Question: which pressure brings the change in volume per atom of CaRh2 (cubic Laves) to -6.557 %, within 0.200 %? We use PBE calculations in VASP 6.6.1 to find out. Only the settings 2.5, 5, 7.5 and 10 GPa can be used for the runs.

Run 1 is at 7.5 GPa. We get -5.178 %.
The result is above the target. To find the direction, we run at 2.5 GPa. This gives -1.901 %.
A straight line through the last two points crosses the target near 9.6 GPa. The closest setting we can run is 10 GPa. It gives -6.614 %.
This is close enough to -6.557 %. We stop after three runs.